The aim is to find the biaxial strain in the (110) plane at which LuRu3C (Pm-3m) has a strain normal to the plane of −0.81 %, to within 0.20 %. Calculations were carried out with r2SCAN in the unnamed plane-wave code. Only the following settings can be computed: -2.4, -1.2, +1.2 and +2.4 %.

At −2.4 %, the initial calculation yields 1.81 %. So far the value is too high. It is known that a crystal that is stretched in a plane usually gets thinner across it. The search therefore continues with −1.2 %, and the result is 0.87 %. From a linear estimate based on the last two runs, about +0.9 % is expected to give the target. The calculation is therefore run at +1.2 % and returns −0.81 %. This result is close enough to the target, within the stated tolerance, and the search ends at this point.